The aim here is to find the biaxial strain in the (001) plane at which LuBi2ClO4 (P4/mmm) attains a minimum direct gap of 1.452 eV, to within 0.010 eV. The answer comes from calculations with PBE, run in CP2K. Within this study, a crystal can be computed at -1.5, -1, -0.5 and 0 % only.

At -1 %, the starting point, the calculation returns 1.522 eV.

This is too high, and a single run does not show which way to go, so a second run is made at -0.5 %. It gives 1.448 eV.

This meets the target within the tolerance, and two runs were needed in all.